We want the biaxial strain in its plane at which GaSe (single layer) has a band gap of 2.168 eV, within 0.040 eV. The calculations for this are done with r2SCAN in VASP. The available settings are -1.2, 0, +1.2 and +2.4 %, and runs can only be done at these values.

The calculation at 0 % comes first and gives 2.447 eV. That is too high, and one run alone does not tell us which way to go, so we make a second run at -1.2 %. It gives 2.746 eV. Following a straight line through the last two runs, the target should be at about +1.1 %. So we try +1.2 %, the nearest available setting, and get 2.153 eV. This falls within the tolerance, so the search is finished.